Using PBE in ABINIT 10.8.3, we go through 13 crystals that contain tellurium one by one, looking for an effective electron mass of 0.80 mₑ within 0.03 mₑ. Earlier calculations give the band gap of each candidate, listed below.

| candidate | band gap (eV) |
|---|---|
| CdTe (zinc blende) | 0.585 |
| MgCdTeS (R3m) | 0.762 |
| CaTe (rock salt) | 1.552 |
| Li6TeO6 (R-3) | 3.066 |
| MgZnTe2 (P3m1) | 1.375 |
| CdTe (wurtzite) | 0.613 |
| Sc3CuTe2S3 (P-62m) | 0.902 |
| Ca4TeS3 (Pm-3m) | 2.076 |
| Li2ZrTeO6 (R3) | 2.712 |
| Mg2Te3C2O3 (C2) | 1.221 |
| Cd3PbTe2Se2 (Pm) | 0.969 |
| Cd4Te2SeS (Pm) | 0.320 |
| MgCd7Te5Se3 (Cm) | 0.596 |

For crystals that contain tellurium, earlier calculations suggest that the band gap and the effective electron mass tend to rise together: a larger band gap mostly means a larger effective electron mass. That guides which candidate to try.

First up is CaTe, with an effective electron mass of 0.36 mₑ.

Too low a value calls for a larger band gap. The candidate Li2ZrTeO6, with 2.712 eV, is calculated next and gives 0.79 mₑ.

That matches the target of 0.80 mₑ, and the search ends after two runs.